Among 12 crystals of space group Pm-3m, I looked for one with a transverse speed of sound of 5.073 km/s to within 0.100 km/s, running PBEsol in the unnamed code on one candidate after the other.

For each candidate the mean atomic mass is already available, as listed here.

| candidate | mean atomic mass (u) |
|---|---|
| ZrV3N4 | 37.51 |
| La3ZrO | 104.79 |
| Hf3VN4 | 80.31 |
| Mg3GaN | 31.33 |
| Cd4S3O | 70.23 |
| Ca3VSe4 | 60.88 |
| VBe3O4 | 17.75 |
| CaPb3F8 | 67.81 |
| Cs3KF4 | 64.23 |
| Sc3HfN4 | 46.17 |
| NbV3C4 | 36.72 |
| ZrHf3N4 | 85.34 |

Among crystals of space group Pm-3m, a higher mean atomic mass has mostly gone with a lower transverse speed of sound in earlier results, so the next candidate is chosen accordingly.

First up is La3ZrO. Its transverse speed of sound comes out at 2.164 km/s.

Too low. The next candidate is Ca3VSe4, whose mean atomic mass is lower at 60.88 u, and it gives 2.937 km/s.

That is too low, so the next pick has a lower mean atomic mass: VBe3O4, with 17.75 u. It gives 5.189 km/s.

The result is above the target, so I moved to a crystal with a higher mean atomic mass, namely NbV3C4 at 36.72 u. It gives 5.875 km/s.

Against the rule of thumb, NbV3C4 took the value further from the target. Clearly the mean atomic mass does not decide everything, and the search continues. To bring the value down, the next candidate has a higher mean atomic mass: Sc3HfN4 (46.17 u). The result is 5.169 km/s.

That result is within the tolerance of the target, so this is the crystal the search was after.